We want the biaxial strain in its plane that brings the mean nearest-neighbour distance of GaTe (single layer) to 2.551 Å, give or take 0.001 Å. Calculations with PET-MAD-S 1.6, run in UPET, are used to find it. Runs can only be done at -1, 0, +1 and +2 %. Nothing in between is available.

A first calculation at +1 % comes out at 2.559 Å. 0 % was chosen next because stretching a crystal usually moves its atoms apart and the last value was too high. It comes out at 2.552 Å. This meets the target of 2.551 Å to within the tolerance, and the search ends.